The biaxial strain in the (001) plane required for the Drude plasma energy of Rh (fcc) to reach 10.01 eV, within a tolerance of 0.01 eV, is located by a series of PBE runs in VASP 6.6.1. The search was confined to the discrete settings -1.5, -0.75, 0, +0.75 and +1.5 %.

The first run, at +0.75 %, gives 9.85 eV. Being too low, this value is followed by a second run at 0 %, which is needed to determine the direction of change and gives 9.87 eV.

The direction is confirmed but the distance is too short, so the next run is placed at -0.75 %. It results in 9.96 eV. The target is estimated at roughly -1.17 % by a straight line through the last two points. The calculation is performed at the nearest available setting, -1.5 %, giving 10.01 eV. The search is concluded at -1.5 %, where 10.01 eV meets the target. Four runs were performed in total.